### Biaxial strain in the (0001) plane required for a given mean nearest-neighbour distance in MgCdTe2 (P3m1)

For MgCdTe2 (P3m1), the biaxial strain in the (0001) plane is varied until the mean nearest-neighbour distance comes to 2.798 Å within 0.002 Å. Method: PBEsol, program: GPAW 26.7.0. The available settings are limited to -1.6, -0.8, 0, +0.8 and +1.6 %.

The first run is made at 0 %. Result: 2.791 Å.

Because stretching a crystal usually moves its atoms apart, and the value obtained so far is too low, the search was moved to +0.8 %. This run gave 2.798 Å. The value is within the tolerance, and the search was stopped here, after two runs.